# Locating the biaxial strain in the (0001) plane that yields the required minimum direct gap in Hf2SN2 (P6_3/mmc)

Runs with PBEsol in VASP 6.6.1 are used to determine the biaxial strain in the (0001) plane at which Hf2SN2 (P6_3/mmc) has a minimum direct gap of 2.030 eV, within 0.020 eV. The settings open to calculation are limited to -4.5, -3, -1.5 and 0 %.

A first run at -4.5 % yields 2.334 eV. A value above the target from the first run, taken at an end of the range, leaves only one direction open. Next in that direction is -1.5 %, with a result of 2.017 eV. This lies within the tolerance, so the search ends here.